Matching a target band gap within films with (100) faces

Using PBEsol in the unnamed plane-wave code, I calculate the band gap of one candidate at a time, looking among 13 films with (100) faces for a value of 2.922 eV within 0.100 eV. The table below lists the mean nearest-neighbour distance of every candidate, taken from earlier calculations.

```
candidate           crystal structure                     film  mean nearest-neighbour distance (Å)
InSnBi(100)                         –   9 Å, In at the surface                                 3.21
NbWO4(100)                       Cmmm                    3.5 Å                                 1.94
Mg2AlAgS4(100)                  I-42m                   14.2 Å                                 2.31
Fe2B(100)                      I4/mcm                    7.5 Å                                 2.08
HfO2(100)                      P2_1/c                    5.0 Å                                 1.99
Sr2MgB2O6(100)                   C2/m                   11.8 Å                                 1.66
NbAlO4(100)                      P2_1                   14.6 Å                                 1.88
Th5Ni4Pd6Si10(100)                  –  10 Å, Ni at the surface                                 2.48
In5As4P(100)                      I-4                    4.8 Å                                 2.60
FeCoTe2(100)                     Imm2                    5.9 Å                                 2.43
LaBiTeO2(100)                    I4mm                    6.1 Å                                 2.44
SiGeN2O(100)                     P2_1                    9.6 Å                                 1.68
AgAu2Pt3(100)                      C2                    9.3 Å                                 2.75
```

Earlier results for films with (100) faces show that those with a larger mean nearest-neighbour distance mostly have a smaller band gap. I use this to guide the choice.

The search begins with AgAu2Pt3(100), with a band gap of 0.000 eV.

Below the target, so the next candidate should have a smaller mean nearest-neighbour distance. NbAlO4(100), at 1.88 Å, gives 2.567 eV.

The linear estimate from the last two runs is a mean nearest-neighbour distance near 1.76 Å. The closest remaining candidate is SiGeN2O(100), at 1.68 Å. It gives 2.894 eV.

At 2.894 eV, SiGeN2O(100) meets the target of 2.922 eV, after three runs.